The in-plane stress of Cd2TeSe (R3m) as a function of biaxial strain in the (0001) plane

The aim is to find the biaxial strain in the (0001) plane at which the in-plane stress of Cd2TeSe (R3m) reaches -1.160 GPa, within 0.200 GPa. This is determined by a series of PBEsol calculations in VASP. Calculations are available only at the following settings: -3, -1.5, +1.5 and +3 %.

At -3 %, the initial calculation yields -2.406 GPa. So far the value is too low. It is known that more stretching needs more tensile stress. The search therefore moves to +1.5 %, and the result is 1.130 GPa. A straight line through the last two results reaches the target at about -1.4 %. The nearest available setting, -1.5 %, gives -1.182 GPa. This is within the tolerance around the target, and no further runs are needed. The search required three runs in total.